Matching the longitudinal speed of sound of ZnTe (zinc blende) to a target value through the pressure

The pressure at which the longitudinal speed of sound of ZnTe (zinc blende) reaches 3.90 km/s, within 0.01 km/s, is sought by calculations with PBEsol in Quantum ESPRESSO 7.5. Calculations are available for 0, 0.5, 1, 1.5 and 2 GPa only.

The search is started at 1.5 GPa, which gives 3.93 km/s. The value exceeds the target, but the direction of change cannot be told from a single run. A further run at 0.5 GPa gives 3.86 km/s.

From the last two runs, a straight line suggests about 1.07 GPa. The closest setting available is 1 GPa, which yields 3.90 km/s. This is within the tolerance, and the search is ended.